The aim here is to find the share of Si replaced by Sb that gives Si2GeN4 (Pm) a lattice parameter b of 3.035 Å, within 0.003 Å. All runs use PBE, in VASP 6.6.1. Values can be obtained at 0, 8.33, 12.5 and 25 %, but not in between.

The search starts at 0 %. This gives 2.985 Å. Too low a result at the end of the range leaves only one direction open. The first run gave such a result. The next run therefore uses 8.33 %. It yields 3.035 Å. That is within the tolerance, so no further run is needed.